Sought is the strain along [100] under uniaxial stress at which GaAlP2 (P-4m2) has a uniaxial stress of 0.487 GPa, within 0.060 GPa. Calculations with CHGNet 0.3.0 in the chgnet package are used. Results can be obtained at -1.5, -0.75, +0.75 and +1.5 % and at no intermediate or additional settings.

The calculation at -1.5 % yields -0.496 GPa. It is known that more stretching needs more tensile stress. With the current value too low, -0.75 % was therefore chosen next, and -0.298 GPa was obtained. A linear estimate from the last two runs puts the target near +2.22 %. At +1.5 %, the closest setting available, 0.794 GPa is obtained. A straight line through the last two runs reaches the target at about +0.87 %. The nearest available setting is +0.75 %, which gives 0.485 GPa. This result lies within the tolerance of the target value, so no further runs were made.

A complete list of the runs, in chronological order, is given below.

<table>
<tr><th>strain (%)</th><th>uniaxial stress (GPa)</th></tr>
<tr><td>-1.5</td><td>-0.496</td></tr>
<tr><td>-0.75</td><td>-0.298</td></tr>
<tr><td>1.5</td><td>0.794</td></tr>
<tr><td>0.75</td><td>0.485</td></tr>
</table>